Candidates from crystals of four elements with a target effective electron mass

One candidate at a time, the effective electron mass of 15 crystals of four elements is calculated with PBE in VASP until one comes to 0.846 mₑ, within 0.030 mₑ.

Earlier calculations give the band gap of each candidate:

| candidate | band gap (eV) |
|---|---|
| YAlGaN3 (Imm2) | 1.4 |
| K2La2Ti3O10 (I4/mmm) | 2.1 |
| Al3In2As3P2 (R3m) | 0.7 |
| Mg8As4Br3Cl (R-3m) | 0.7 |
| YSc2In2N5 (Cmmm) | 0.5 |
| Al2Ga5As5P2 (R3m) | 0.7 |
| Y2Hf2InN5 (R-3m) | 0.6 |
| BaSr2Sn3O9 (P-3m1) | 0.8 |
| Y2Al5BN8 (P3m1) | 1.6 |
| LaTaN2F2 (Cmc2_1) | 2.3 |
| HfGeSn2P4 (Cm) | 0.5 |
| Al2In4As3P3 (P3m1) | 0.4 |
| LiAg3Br2Cl2 (P4mm) | 0.9 |
| KNa2Nb3O9 (P3m1) | 2.4 |
| Mg4HfSnO8 (P2/m) | 3.3 |

Among crystals of four elements, a larger band gap mostly goes with a larger effective electron mass, according to earlier results. The search uses this. First calculated: YSc2In2N5, at 0.120 mₑ. The result falls short of the target. Next is a crystal with a larger band gap, KNa2Nb3O9 (2.4 eV), which gives 0.832 mₑ. The target value 0.846 mₑ is met by this crystal, and the search stops.